### Selecting one of the crystals of four elements by its maximum zone-centre phonon frequency without LO shift

The question is which of the 14 crystals of four elements reaches a maximum zone-centre phonon frequency without LO shift of 959 cm⁻¹ within 20 cm⁻¹. Each candidate gets its own calculation with MACE-MPA-0 in MACE. For each candidate, the mean nearest-neighbour distance is already known from earlier calculations. The values follow.

```
candidate            mean nearest-neighbour distance (Å)
La2TiGaO6 (P4/mmm)                                 2.118
HfTi2Pb3O9 (Cmmm)                                  2.113
SrZrAg2Sn2 (R3m)                                   2.863
La2ScAlO6 (P-6m2)                                  2.062
ScTaCO (P-6m2)                                     2.229
Al3NiCuPt (Amm2)                                   2.518
In4B2Sb3As3 (C2)                                   2.373
Ba2TaGaO6 (P4/mmm)                                 2.166
Y2SiGeO7 (Cm)                                      1.797
ZnHgTeS (P-4m2)                                    2.568
Zn4CdSeS4 (R3m)                                    2.391
CaCdAsBr (P-6m2)                                   2.786
InTl2AgCl6 (P-3m1)                                 2.716
CsAgGe2Cl6 (P4/mmm)                                2.772
```

Earlier results on crystals of four elements give a trend. Where the mean nearest-neighbour distance is larger, the maximum zone-centre phonon frequency without LO shift is mostly lower. The choice of candidate follows it.

First comes CaCdAsBr, with a maximum zone-centre phonon frequency without LO shift of 214 cm⁻¹. The result lies below the target. Next is Y2SiGeO7, with a smaller mean nearest-neighbour distance of 1.797 Å. It gives 957 cm⁻¹. This crystal is the one sought. No further candidates need checking.